The aim was to find the pressure at which the mean nearest-neighbour distance of KNaAl2Ge2 (P4mm) reached 2.79 Å, within 0.01 Å. Calculations with PBEsol in GPAW were used. Runs were possible only at 0, 2, 4, 6 and 8 GPa.

Run 1 was made at 0 GPa and gave 2.82 Å. The value so far was too high. Since pressure usually brings the atoms closer together, the next run used 2 GPa, which gave 2.79 Å. The result fell inside the tolerance, so no further runs were made. The search took two runs.